**Reaching a set volume per atom in ZrNi4As2 (P4_2/mnm) by changing the biaxial strain in the (001) plane**

The question is at which biaxial strain in the (001) plane the volume per atom of ZrNi4As2 (P4_2/mnm) reaches 13.326 Å³, within 0.020 Å³. We answer it with PET-MAD-S 1.6 calculations in UPET 0.3.1. Only -2, -1, 0, +1 and +2 % are possible settings for a run here.

The first calculation is at +2 %, and it gives 13.371 Å³. The value so far is too high. Since stretching a crystal usually gives it more volume, the next setting to try is 0 %, and it gives 13.132 Å³. Since 0 % and +2 % bracket the target, the next run is at +1 %, between them: 13.254 Å³. The two neighbouring settings +1 % and +2 % give results on either side of 13.326 Å³, and both are outside the tolerance. +2 % is the nearer of the two, with 13.371 Å³. If we connect the two results with a straight line, it meets 13.326 Å³ at about +1.6 %.